For C (diamond), the question is which thickness of a hydrogen-capped film with (110) faces gives an ionisation energy of 3.158 eV, within 0.030 eV. Calculations with PBEsol, run in GPAW 26.7.0, are used to answer it. The runs were limited to 3.8, 5, 6.3 and 7.5 Å, and any answer has to be chosen from among these settings.

The search starts at 5 Å, and the value there is 3.481 eV. The value is above the target. One run alone does not show the direction, so we try 7.5 Å next and obtain 3.176 eV. That result is close enough to the target of 3.158 eV, and no further runs are needed.